The task is to pick from 11 crystals that contain thallium the one whose Young's modulus comes within 2 GPa of 9 GPa. Calculations with PET-OMat-S+D3(BJ) in UPET are run for one candidate at a time. The formation energy of every candidate is already known from earlier calculations, and the values are collected in the following table.

| candidate | formation energy (eV/atom) |
|---|---|
| GaTlTeSe (P-6m2) | -0.237 |
| LiTlC (half-Heusler) | 0.722 |
| TlAgHg2Te4 (I-42m) | -0.061 |
| Ga2Tl2Se3S (P3m1) | -0.327 |
| CsTlICl (P4mm) | -1.518 |
| Al3Tl3SbAs2P3 (P31m) | -0.052 |
| LuTlPI (R3m) | -1.053 |
| GaTlSeS (P-6m2) | -0.353 |
| Ga3TlGe4Te4 (Cm) | -0.149 |
| Al3Tl3Sb2AsP3 (P31m) | -0.011 |
| GaTlS2 (P-6m2) | -0.414 |

Earlier results for crystals that contain thallium show that those with a higher formation energy mostly have a higher Young's modulus, and we use this to guide the choice among the candidates.

First we calculate TlAgHg2Te4 and obtain a Young's modulus of 34 GPa.

This is too high, so we turn to a crystal with a lower formation energy: GaTlS2, whose formation energy is -0.414 eV/atom. It gives 43 GPa.

This time the rule of thumb fails: GaTlS2 lies further from the target than before, so the formation energy cannot be all that counts. The search continues. Since the result is too high, we choose LuTlPI, whose formation energy of -1.053 eV/atom is lower. The calculation gives 51 GPa.

With LuTlPI the value moved the wrong way, which shows that the formation energy is not the only thing that matters. We carry on. Since the result is too high, we choose CsTlICl, whose formation energy of -1.518 eV/atom is lower. The calculation gives 9 GPa.

This is the crystal we were looking for, and it took four runs to find it.